For Ca2ZnN2 (I4/mmm), the pressure is varied until the density reaches 3.69 g/cm³ within 0.03 g/cm³, with each run calculated by PET-OMAD-S in UPET 0.3.1. The choice is limited to 0, 4, 8 and 16 GPa, because runs were possible only at these settings.

At 16 GPa, the first calculation gives 4.26 g/cm³. Up to this point the value was too high. It is known that pressure raises the density, so the search moved to 4 GPa and obtained 3.86 g/cm³. A linear estimate based on the last two runs points to about -1.1 GPa. We therefore run at 0 GPa, the closest available setting, and obtain 3.69 g/cm³. This meets the target within the tolerance, which ended the search.